At what strain along the line at right angles to a shortest lattice vector under uniaxial stress does CrAgP2Se6 (single layer) reach an electron affinity of 4.485 eV, to within 0.005 eV? To find out, we run PBEsol calculations in GPAW at several settings. The settings available for a run are 0, +1.2, +2.4 and +3.6 %, and nothing in between.

To begin, we calculate at 0 %. The result is 4.455 eV. With the first run at the end of the range already too low, every remaining candidate lies on one side. The workflow picks +1.2 % and obtains 4.486 eV. That is close enough to 4.485 eV, and the search ends after two runs. Exactly 4.485 eV would correspond to about +1.16 %, going by interpolation between the runs.